### Finding the number of layers for a set minimum direct gap in ZnH2O2 (P-3m1)

The task is to find the number of layers that brings the minimum direct gap of ZnH2O2 (P-3m1) to 2.590 eV, within 0.008 eV. Each run uses revPBE+D3(BJ) in CP2K. A separate method, r2SCAN+D3(BJ), supplies the relaxed crystal structures used here. Only the settings 1, 2, 3 and 4 layers are available for this search.

At 4 layers, the first calculation gives 2.643 eV.

The first result, from a setting at the end of the range, lies above the target. The remaining settings all lie on one side, and the search picks 2 layers from them. This run returns 2.594 eV.

This result is close enough to 2.590 eV, and the search ends after two runs.